The question is which of 9 crystals that contain indium has a band gap of 1.020 eV, within 0.060 eV. The band gap is calculated for one candidate at a time with PBE in GPAW. The crystal structures had been relaxed beforehand with PBEsol.

The mean atomic mass of each candidate is already known. The table lists it.

| candidate | mean atomic mass (u) |
|---|---|
| InNiCuSn (Pmm2) | 88.94 |
| Ga3In5S8 (C2) | 64.98 |
| InCuI4 (R-3m) | 114.33 |
| InAlN2 (Pmc2_1) | 42.45 |
| MnIn2PbTe4 (I-42m) | 125.27 |
| InHF2 (P4/mmm) | 38.46 |
| Al3In3As2P4 (Cm) | 58.26 |
| AlGa2In3P6 (C2) | 58.06 |
| Al2GaInSb4 (Pmm2) | 90.69 |

Among crystals that contain indium, a higher mean atomic mass mostly goes with a smaller band gap. This rule comes from earlier results. It is used to pick the next candidate. The calculation for Ga3In5S8 comes first. Its band gap is 0.378 eV. The result falls short. Next comes InHF2, with a lower mean atomic mass of 38.46 u. The calculation gives 1.026 eV. This crystal meets the target of 1.020 eV. The search ends here.